Calculations with GLLB-SC in GPAW 26.7.0 are made for one candidate after another, to find which of 11 crystals that contain magnesium has a band gap of 2.71 eV within 0.20 eV. The structures used were those relaxed previously with LDA, a separate method.

For all candidates the mean atomic mass is known in advance, as listed here.

```
candidate           mean atomic mass (u)
Mg2Zn3CdSe6 (P31m)                  69.2
MgCdS2 (P3m1)                       50.2
MgZnO2 (P3m1)                       30.4
MgCd3O4 (P3m1)                      53.2
MgHgSe2 (R3m)                       95.7
MgGeN2 (Pna2_1)                     31.2
MgSiN2 (Pna2_1)                     20.1
MgCdSe2 (P3m1)                      73.7
MgHgSe2 (P3m1)                      95.7
MgZnSe2 (R3m)                       61.9
MgCdTe2 (P3m1)                      98.0
```

Among crystals that contain magnesium, a higher mean atomic mass has in earlier results mostly gone with a smaller band gap. The search makes use of this.

First, MgHgSe2 (R3m) is calculated, giving 1.07 eV. The result falls short of the target, so the search turns to a lower mean atomic mass. With Mg2Zn3CdSe6, whose mean atomic mass is 69.2 u, the value is 2.78 eV. This matches the target of 2.71 eV within the tolerance, so the search is complete.